At which share of Ag replaced by Pt does the formation energy of Ag2Au (C2/c) reach -0.049 eV/atom, within 0.006 eV/atom? We answer this with PBEsol calculations in CP2K. Runs are only possible at the settings 0, 25, 50, 75 and 100 %.

A first run at 25 % yields -0.022 eV/atom. Too high, but one run alone gives no direction. A second run at 50 % gives 0.021 eV/atom. A straight line through the last two runs reaches the target at about 9 %. The nearest available setting is 0 %, which gives -0.050 eV/atom. With this result inside the tolerance, the search is complete.

The following table gives every run from this page in the order it was made.

```
share replaced (%)	formation energy (eV/atom)
25	-0.022
50	0.021
0	-0.050
```